At which biaxial strain in the (0001) plane does the volume per atom of V2Te3 (R-3) come to 24.575 Å³, within 0.050 Å³? Calculations with PET-OMat-S in UPET answer this. Runs are available only at the following settings: -2, -1, 0, +1 and +2 %.

The first run, at 0 %, gives 25.051 Å³. So far the result is too high. It is known that stretching a crystal usually gives it more volume, which points the search toward -1 %. That run gives 24.831 Å³. The last two runs, joined by a straight line, give an estimate of about -2.2 %. The next run therefore goes to -2 %, the nearest available setting, giving 24.610 Å³. That is within the tolerance, so the search ends here.